## Matching a target minimum direct gap within crystals of two elements

This search covered 12 crystals of two elements and sought a minimum direct gap of 3.105 eV, within 0.300 eV. Each candidate was calculated individually with mTASK using VASP. Structural relaxation had been performed beforehand with r2SCAN.

The table below gives the known mean atomic mass of each candidate.

| candidate | structure | mean atomic mass (u) |
|---|---|---|
| HfO2 | P2_1/c | 70.2 |
| TiS2 | rutile | 37.3 |
| MgTe | NiAs type | 76.0 |
| AlN | P4_2/mnm | 20.5 |
| AlP | zinc blende | 29.0 |
| MgO | rock salt | 20.2 |
| MgTe | wurtzite | 76.0 |
| SnO2 | Pbca | 50.2 |
| GaN | wurtzite | 41.9 |
| CaF2 | Pnnm | 26.0 |
| GaSb | P4_2/mnm | 95.7 |
| GaSb | zinc blende | 95.7 |

Candidates were chosen according to earlier findings for crystals of two elements, in which a higher mean atomic mass mostly accompanied a smaller minimum direct gap. The calculation for AlP, the first candidate, yielded 5.096 eV. To lower the result, we selected SnO2, whose mean atomic mass of 50.2 u was higher, and obtained 3.044 eV. This crystal was therefore identified as the one sought, and the search ended after two runs.